## Choosing the biaxial strain in the (0001) plane for AlB2PN2 (P3m1) to reach a set mean nearest-neighbour distance

The question here is at which biaxial strain in the (0001) plane the mean nearest-neighbour distance of AlB2PN2 (P3m1) reaches 1.641 Å, within 0.001 Å. We answer it with LDA calculations in Quantum ESPRESSO 7.5. Only the settings -1.5, -0.75, 0, +0.75 and +1.5 % were available for the runs.

A first calculation at -1.5 % gives a value of 1.633 Å.
Because stretching a crystal usually moves its atoms apart, a result that is too low tells us which side of the range to try next. We therefore choose -0.75 % and obtain 1.637 Å.
A straight line through the last two runs reaches the target at about 0.00 %. The nearest available setting is 0 %, which gives 1.639 Å.
Drawing a straight line through the two most recent points gives roughly +0.75 % for the target. The closest setting we can use is +0.75 %, and it yields 1.642 Å.
The search is therefore complete after four runs.